# Picking out one of the crystals of three elements with a given density

Among 11 crystals of three elements, which one has a density of 6.96 g/cm³, within 0.30 g/cm³? We calculate the density one candidate at a time with PBEsol in GPAW.

Each candidate's mean atomic mass is already available, as listed here:

| candidate | structure | mean atomic mass (u) |
|---|---|---|
| Ba2SnO4 | I4/mmm | 65.34 |
| TiMoSi2 | R-3m | 50.00 |
| AgPtMo6 | Pm-3 | 109.83 |
| Ga2PtRh | P4/mmm | 109.36 |
| TaNb3P4 | C2 | 72.95 |
| MgHfO3 | R3c | 50.16 |
| Zn2TeS | P3m1 | 72.60 |
| CsNaF2 | P4/mmm | 48.47 |
| Ca2Pd2Ge | Fdd2 | 73.13 |
| Pt6SiGe3 | C2/m | 141.65 |
| Al2FeCo3 | P-3m1 | 47.77 |

So, going by earlier results for crystals of three elements, a higher mean atomic mass mostly means a higher density, and that is how the candidate is chosen.

The first calculation is for TiMoSi2, and the result is 5.33 g/cm³. We're below the target, so we pick Ba2SnO4, whose mean atomic mass of 65.34 u is higher. That gives 6.66 g/cm³. That matches the target of 6.96 g/cm³, so this is the crystal the search was after.